Which of 12 crystals that contain nitrogen has a Fermi velocity of 8.16 ×10⁵ m/s, within 0.20 ×10⁵ m/s? To answer this, the Fermi velocity is calculated with PBE in SIESTA 5.4.2 for one candidate after another. The following table gives the mean nearest-neighbour distance of the candidates, based on earlier calculations.

\begin{tabular}{lr}
\hline
candidate & mean nearest-neighbour distance (Å) \\
\hline
TaMoN2 (P-6m2) & 2.215 \\
ZrTaCN (R3m) & 2.241 \\
ZrTaN2 (P-6m2) & 2.239 \\
CdSnN2 (R3m) & 2.128 \\
ZrTaCN (P4/mmm) & 2.256 \\
TaNbCN (Cm) & 2.234 \\
HfCuN2 (P3m1) & 2.036 \\
CrWN2 (Pmm2) & 2.114 \\
NbMoN2 (Pmm2) & 2.211 \\
TaVCN (P4/mmm) & 2.146 \\
VMoN2 (Imm2) & 2.124 \\
CrN (WC type) & 2.021 \\
\hline
\end{tabular}

Since earlier results for crystals that contain nitrogen mostly pair a larger mean nearest-neighbour distance with a higher Fermi velocity, the mean nearest-neighbour distance of each candidate serves as a guide to its Fermi velocity.

A first calculation for VMoN2 gives a Fermi velocity of 3.90 ×10⁵ m/s. That is too low. A candidate with a larger mean nearest-neighbour distance is needed, so ZrTaCN (P4/mmm) (2.256 Å) comes next and gives 8.83 ×10⁵ m/s. From the last two results, a straight line reaches the target at a mean nearest-neighbour distance of roughly 2.238 Å. The remaining candidate closest to this is ZrTaN2, at 2.239 Å, and it gives 4.51 ×10⁵ m/s. A linear estimate from the last two results places the target near a mean nearest-neighbour distance of 2.253 Å. The closest remaining candidate is ZrTaCN (R3m) (2.241 Å), which gives 7.41 ×10⁵ m/s. Summary of the search: no match was found. The mean nearest-neighbour distance of the wanted crystal is expected to lie between 2.241 Å and 2.256 Å, based on the values obtained so far and the selection rule. The untried candidates all fall outside this range. The closest computed value is 8.83 ×10⁵ m/s, for ZrTaCN (P4/mmm).